## Band gap among crystals that contain arsenic

Which of 8 crystals that contain arsenic has a band gap of 1.190 eV, within 0.050 eV? Candidates are calculated one after another with LDA in GPAW. The geometries used here come from an earlier relaxation with PBEsol. Known values of mean atomic mass for all candidates are listed below.

```
candidate           mean atomic mass (u)
Ga4SbAs2P (Pm)                      72.7
Al2AsP (P3m1)                       40.0
Al2GaAs2P (Imm2)                    50.8
AlInAs2 (R3m)                       72.9
Ca6As3BrCl2 (P31m)                  51.3
CaHg2As2 (I4/mmm)                  118.2
AlSbAsN (P3m1)                      59.4
B4AsP3 (I-42m)                      26.4
```

Earlier results for crystals that contain arsenic show that those with a higher mean atomic mass mostly have a smaller band gap. This guides the choice among the candidates.

AlSbAsN comes first. Its band gap is 0.000 eV. With the result too low, B4AsP3 is chosen for its lower mean atomic mass of 26.4 u. It returns 1.200 eV. The search ends here, since this crystal meets the target of 1.190 eV.